Finding the strain along [010] under uniaxial stress that gives B8PN7 (Pm) a target transverse strain

At which strain along [010] under uniaxial stress does the transverse strain of B8PN7 (Pm) come to 0.11 %, within 0.02 %? We answer this with calculations using GFN1-xTB in tblite 0.8.0. The setup permits runs at -1.6, -0.8, +0.8 and +1.6 %. No intermediate or further settings enter the calculation.

At +1.6 %, the first calculation yields -0.23 %.

The current value is too low. Since a crystal that is stretched in one direction usually shrinks across it, the search moves to +0.8 %, which gives -0.11 %.

From a linear estimate through the last two points, the target lies at about -0.67 %. At the nearest setting, -0.8 %, we find 0.11 %.

This is close enough to the target of 0.11 %, and the protocol ends after three runs.

The table below lists all runs described above, in the order in which we make them.

```
strain (%)  transverse strain (%)
1.6                         -0.23
0.8                         -0.11
-0.8                         0.11
```